Which of these 13 point defects in crystals that contain aluminium has a substitution energy of 0.7 eV, give or take 0.1 eV? We work through them one by one with LDA runs in VASP. The table below gives the distance to the site's neighbours of each candidate, taken from earlier calculations.

```
candidate   crystal structure                      defect  mean distance to neighbours (Å)
Al5Cu2                    P-1  Si-doped, cell of 35 atoms                             2.69
TiAlRu2               Heusler  Zn-doped, cell of 32 atoms                             2.60
InAlN2                   P3m1  Sn-doped, cell of 36 atoms                             2.12
AlGaIn2As4                R3m  Hg-doped, cell of 32 atoms                             2.58
AlGa4As3P2                R3m  Sb-doped, cell of 30 atoms                             2.55
GaAlP2                     Cm  Ge-doped, cell of 32 atoms                             2.36
Al4AsP3                  Amm2  Pb-doped, cell of 32 atoms                             2.66
Ta3AlC2              P6_3/mmc  Ga-doped, cell of 48 atoms                             2.94
Ti4AlInC2               P-6m2  Zn-doped, cell of 32 atoms                             2.95
Al5AsP4                   R3m   S-doped, cell of 40 atoms                             2.41
AlGa4P5                   R3m  Si-doped, cell of 30 atoms                             2.38
Al2O3                     R-3  In-doped, cell of 40 atoms                             2.09
MgAl2InSi2             Pmn2_1  Sb-doped, cell of 24 atoms                             2.97
```

In earlier results for point defects in crystals that contain aluminium, those with a larger distance to the site's neighbours mostly showed a lower substitution energy. So we lean on the distance to the site's neighbours when choosing. We started with Ge-doped GaAlP2. Its substitution energy comes out at 1.5 eV. Since the value exceeds the target, the next candidate is Sb-doped AlGa4As3P2, whose distance to the site's neighbours is larger at 2.55 Å. Its result is 0.7 eV. That matches 0.7 eV within the tolerance, so this is our crystal.